# Finding the biaxial strain in the (10-10) plane at which SiC (wurtzite) reaches a target basal-plane lattice thermal conductivity at 300 K

We want a basal-plane lattice thermal conductivity at 300 K of 714.7 W/(m K) for SiC (wurtzite), within 7.0 W/(m K). The setting to change is the biaxial strain in the (10-10) plane. All runs are PET-OMat-S+D3(BJ) calculations in UPET 0.3.1. We can only run the calculation at -2.25, -1.5, -0.75 and 0 %. No other settings are available.

We begin with 0 % and obtain 564.5 W/(m K). The first run already sat at an end of the range and came out too low. So the search can only move in one direction. We try −1.5 % next. It gives 661.0 W/(m K). A linear estimate puts the target at about −2.33 %. We choose the nearest setting, −2.25 %. The run gives 711.1 W/(m K). The result lies within the tolerance of the target value. We stop.

The runs are summed up in the table that follows. They appear in the order in which they were made.

| strain (%) | basal-plane lattice thermal conductivity at 300 K (W/(m K)) |
|---|---|
| 0 | 564.5 |
| −1.5 | 661.0 |
| −2.25 | 711.1 |